We searched 11 crystals of space group Pmm2 for one with a volume per atom of 15.4 Å³ (within 0.3 Å³). Candidates were calculated one after another with PBE in CP2K.

The candidates and their already known mean atomic masses were as follows.

<table>
<tr><th>candidate</th><th>mean atomic mass (u)</th></tr>
<tr><td>BaPbPI</td><td>126</td></tr>
<tr><td>BaSrZrTiO6</td><td>46</td></tr>
<tr><td>NbGeSnC</td><td>74</td></tr>
<tr><td>TiVSi2</td><td>39</td></tr>
<tr><td>Zr2WMoSi4Ge4</td><td>72</td></tr>
<tr><td>Y2ScAsN4</td><td>44</td></tr>
<tr><td>Al5NiAg2</td><td>51</td></tr>
<tr><td>TiAl3</td><td>32</td></tr>
<tr><td>Hf2WMoSi4</td><td>94</td></tr>
<tr><td>TiTaSi2</td><td>71</td></tr>
<tr><td>Ca2MgCdF8</td><td>31</td></tr>
</table>

Earlier results for crystals of space group Pmm2 showed that those with a higher mean atomic mass mostly have a larger volume per atom. This guided the choice of candidates.

1. First calculated was Zr2WMoSi4Ge4, with a volume per atom of 16.0 Å³.
2. Since the result was too high, we chose TiTaSi2, with a lower mean atomic mass (71 u). Its result was 15.3 Å³.

It was within the tolerance, so this crystal was the one sought and the search stopped.